Which of 8 crystals of four elements has a band gap of 0.539 eV, within 0.100 eV? Candidates are calculated one at a time with PBEsol+D3(BJ) using the unnamed code.

The following values of the formation energy were calculated earlier. There is one per candidate.

\begin{tabular}{lrr}
\hline
candidate & structure & formation energy (eV/atom) \\
\hline
GaB3P2N2 & Pmm2 & -0.061 \\
AlGaIn2O6 & R3 & -2.069 \\
Mg2SiSnO6 & R3 & -2.548 \\
AlB3P2N2 & Pmm2 & -0.192 \\
InB3P2N2 & Pmm2 & 0.222 \\
KLaZr2O6 & I-42m & -3.308 \\
ScAl2Ag3O6 & C2/m & -2.115 \\
AlGaAg2S4 & I-4 & -0.692 \\
\hline
\end{tabular}

The choice of candidate relies on earlier results for crystals of four elements. In those results, the band gap is mostly smaller where the formation energy is higher.

1. First, Mg2SiSnO6 is calculated. It gives 3.641 eV.
2. This lies above the target. Next is InB3P2N2, whose formation energy is higher, at 0.222 eV/atom. Its result is 0.361 eV.
3. The last two results, joined by a straight line, suggest a formation energy of about 0.072 eV/atom. GaB3P2N2 is nearest among those left, at -0.061 eV/atom. It gives 0.490 eV.

This crystal meets the target. No further candidates were checked.